**Screening crystals that contain zinc for a chosen band gap**

The target is a band gap of 2.68 eV, within 0.09 eV, among 11 crystals that contain zinc. Each candidate is calculated separately with AM05 in SIESTA.

The candidates and their known mean atomic mass are as follows:

\begin{tabular}{lrr}
\hline
candidate & structure & mean atomic mass (u) \\
\hline
ZnO2 & Pa-3 & 32 \\
Mg3ZnO4 & P4/mmm & 25 \\
ZnSiBiP & R3m & 83 \\
Zn2SO & P4/mmm & 45 \\
Zn2TeS & R3m & 73 \\
MgZnCd2As2I2 & Pm & 90 \\
CaZn5Te6 & P-31m & 94 \\
NaZn & CsCl type & 44 \\
MgZn2O3 & Cmc2\_1 & 34 \\
ZnBeO2 & P3m1 & 27 \\
ZnAg & CsCl type & 87 \\
\hline
\end{tabular}

For crystals that contain zinc, earlier results link a higher mean atomic mass to lower values of band gap in most cases, which guides the choice of candidate. First comes MgZnCd2As2I2, which gives 0.16 eV. Too low. Moving to a lower mean atomic mass, the next candidate is ZnBeO2 (27 u), which yields 2.26 eV. The value is too low, so Mg3ZnO4 is tried next for its lower mean atomic mass of 25 u. It gives 2.62 eV. Being close enough to 2.68 eV, this crystal ends the search.